**Target lattice parameter a of OsO2 (rutile) by varying the pressure**

At which pressure does the lattice parameter a of OsO2 (rutile) reach 4.427 Å, within 0.002 Å? Calculations with PBEsol in VASP 6.6.1 answer this. The calculations are limited to 0, 2.5, 5 and 7.5 GPa.

The first run, at 2.5 GPa, gives 4.456 Å. With the value too high and given that pressure usually shortens the lattice parameters, the search continues at 7.5 GPa: 4.427 Å. That is within tolerance, so no further run is needed. The search took two runs.